# Finding the pressure that gives KTaSO2 (P4/mmm) a set band gap

Using PBE in CP2K, we searched for the pressure giving a band gap of 0.799 eV for KTaSO2 (P4/mmm), to within 0.007 eV. Runs were possible only at 0, 5, 10, 15 and 20 GPa.

The first run, at 0 GPa, gave 0.845 eV. Because the first run, at an extreme setting, already gave a value that was too high, the search could only move in one direction. 10 GPa came next and gave 0.782 eV.

A linear estimate from the last two runs put the target near 7.3 GPa, so we ran at 5 GPa, the closest setting available. It gave 0.815 eV. Between the neighbouring settings 5 GPa and 10 GPa the result passed the target of 0.799 eV, but both values were outside the tolerance. We therefore recorded 5 GPa, whose value of 0.815 eV was closest, and noted that a straight line between the two results reached the target at about 7.4 GPa.

All runs are collected in the following table in the order they were carried out.

| pressure (GPa) | band gap (eV) |
|---|---|
| 0 | 0.845 |
| 10 | 0.782 |
| 5 | 0.815 |